I look among 13 crystals that contain manganese for one with a mean nearest-neighbour distance of 2.5293 Å, to within 0.0070 Å. Each candidate is calculated in turn with PBEsol in VASP 6.6.1. For all candidates the mean atomic mass is known beforehand, as listed here:

| candidate | mean atomic mass (u) |
|---|---|
| MnS (rock salt) | 43 |
| MnFe2Pt (I4/mmm) | 90 |
| MnFe9PdPt (Pm) | 72 |
| Mn3CrGa2 (Amm2) | 59 |
| Mn3Pd (Imm2) | 68 |
| MnCo2Ge (Heusler) | 61 |
| Mn3WSb4 (P2/m) | 104 |
| Mn6PdIr (P-6m2) | 79 |
| MnFeNiPt (Pmmm) | 91 |
| Mn2CoSi (F-43m) | 49 |
| MnGeO3 (R3c) | 35 |
| Sc4Mn7Al (P-3m1) | 49 |
| MnGaCo2 (Heusler) | 61 |

My choice follows earlier results for crystals that contain manganese, in which a higher mean atomic mass mostly came with a larger mean nearest-neighbour distance.

First candidate: MnFeNiPt. Its mean nearest-neighbour distance comes out as 2.5807 Å. Too high. I switch to a lower mean atomic mass, choosing MnFe2Pt at 90 u: 2.5342 Å. That is the one. I stop here.